**Setting the minimum direct gap of Te (R-3) by pressure**

Calculations with HSE06 in VASP were run to find the pressure that brings the minimum direct gap of Te (R-3) to 1.028 eV, within 0.020 eV. Runs are restricted to 0, 0.5, 1 and 2 GPa, and no intermediate settings can be computed.

A first run at 0 GPa results in 1.528 eV. Because the opening run already used the outermost setting and came out too high, the search could move in one direction only. The next run used 1 GPa, with the result 1.214 eV. Drawing a straight line through the last two results puts the target near 1.59 GPa, so the next run is at 2 GPa. It gives 1.030 eV. The target of 1.028 eV is met within the tolerance, and no further runs are needed.